Target lattice parameter a for YSb (rock salt): search over share of Sb replaced by P

The aim is to find the share of Sb replaced by P at which the lattice parameter a of YSb (rock salt) reaches 4.252 Å, within 0.020 Å. This is determined by calculations with PBEsol in VASP. Runs can be performed at 0, 33.3, 66.7 and 100 %, and at no other setting.

The search starts at 66.7 %, with a result of 4.106 Å.

Too low so far. The direction cannot be inferred from a single run, so the next run is at 33.3 %, with a result of 4.242 Å.

This lies within the tolerance of the target value, and the search ends here.